The aim here is to find the thickness of a film with (10-10) faces at which the electron affinity of BN (wurtzite) reaches 1.299 eV within 0.070 eV, using PBEsol calculations in VASP 6.6.1. Runs are available at 6.6, 8.8, 11 and 13.2 Å and at no other settings, which means the setting in question can only be one of these.

The search begins at 13.2 Å, where the result is 2.721 eV.
With the first run placed at an extreme setting and its result too high, the remaining choices all lay on one side of it. The search therefore continued with 11 Å, and the result there was 2.716 eV.
The result moved toward the target without reaching it, so the search goes on to 8.8 Å, where the value is 2.711 eV.
Since the step was in the right direction yet too small, the next setting, 6.6 Å, lies further on. It gives 1.285 eV.
This satisfies the tolerance, and the search is complete.